**A target band gap among crystals of space group P6_3/mmc**

Goal: among 10 crystals of space group P6_3/mmc, find one whose band gap is 2.2 eV within 0.2 eV. Method: G0W0@PBE calculations in VASP, one candidate after another. Before these calculations, the structures had been relaxed with PBEsol, which is a different method.

The following table shows each candidate with its known mean atomic mass.

| candidate | mean atomic mass (u) |
|---|---|
| TiO2 | 27 |
| BaLiBi | 118 |
| CsLiS | 57 |
| BaLiAs | 73 |
| GaAgO2 | 52 |
| KNbS2 | 49 |
| KLiSe2 | 51 |
| BaLiSb | 89 |
| YAlO3 | 33 |
| AlInS3 | 48 |

Among crystals of space group P6_3/mmc, a higher mean atomic mass mostly goes with a smaller band gap, as earlier results show. We use this to choose among the candidates.

Starting with KLiSe2, we obtain 1.5 eV. This is too low, so the next candidate should have a lower mean atomic mass. We take AlInS3, whose mean atomic mass is 48 u. It gives 2.2 eV. This crystal meets the target of 2.2 eV within the tolerance. The search ends here, after two runs.